Aim: among 15 crystals of space group F-43m, find one with a formation energy of −2.3611 eV/atom, within 0.1000 eV/atom. Candidates are calculated one by one with PBEsol in GPAW 26.7.0. Earlier calculations give the mean nearest-neighbour distance of each candidate, as listed below.

```
candidate    mean nearest-neighbour distance (Å)
LiInCo4Se8                                  2.39
CuAgPtSn                                    2.75
Ta4GaTe4Se4                                 2.55
CsNaGeCl6                                   2.50
KBaHfNbO6                                   2.18
In5CuSe8                                    2.58
VAlRe2                                      2.63
MgSc4ZnO8                                   2.04
MnInNiPt                                    2.67
CdHgS2                                      2.53
NbNi4Sn                                     2.51
KLaHfBiO6                                   2.24
Cu2PdSn                                     2.67
LiNiRhBi                                    2.69
SnSiO4                                      1.67
```

Earlier results for crystals of space group F-43m show that those with a larger mean nearest-neighbour distance mostly have a higher formation energy. This guides the choice here, though the rule is drawn from crystals of space group F-43m only.

1. The first candidate is VAlRe2, with a formation energy of −0.1040 eV/atom.
2. That is too high, so next comes a crystal with a smaller mean nearest-neighbour distance: MgSc4ZnO8, at 2.04 Å. It gives −3.1696 eV/atom.
3. Linear estimate from the last two results: a mean nearest-neighbour distance of about 2.20 Å. The closest remaining candidate is KBaHfNbO6, at 2.18 Å. It gives −3.0204 eV/atom.
4. Below the target, so the search moves to a larger mean nearest-neighbour distance. LiInCo4Se8, with 2.39 Å, gives −0.4402 eV/atom.
5. A straight line through the last two results puts the target at a mean nearest-neighbour distance of about 2.23 Å. Of those left, KLaHfBiO6 comes nearest (2.24 Å) and gives −2.3285 eV/atom.

This is the crystal that was looked for, so the search ends here.